The question here is at which strain along [110] under uniaxial stress the band gap of CaF2 (fluorite) comes to 7.007 eV, to within 0.003 eV. Calculations with LDA in Elk 10.4.9 are used to find it. The crystal structures used here had been relaxed beforehand with r2SCAN. We are restricted here to a fixed set of settings, namely -2, -1, 0, +1 and +2 %.

A first run at +1 % gives a value of 6.946 eV. This is too low, and a single run does not tell us which way to go, so we make a second run at 0 %. It gives 6.985 eV. A linear estimate from the last two runs points to about -0.6 %. The nearest setting we can use is -1 %, and it gives 6.999 eV. If we draw a straight line through the last two results, it meets the target near -1.6 %. We therefore run at -2 %, the closest available setting, and obtain 7.012 eV. Since the neighbouring settings -2 % and -1 % give results on either side of the target of 7.007 eV, and both fall outside the tolerance, the search cannot succeed with the settings available. The nearer result belongs to -2 %, at 7.012 eV. Linear interpolation between the two suggests a setting of about -1.6 %.

For reference, here are all of these runs again, in the order in which they were made.

| strain (%) | band gap (eV) |
|---|---|
| 1 | 6.946 |
| 0 | 6.985 |
| -1 | 6.999 |
| -2 | 7.012 |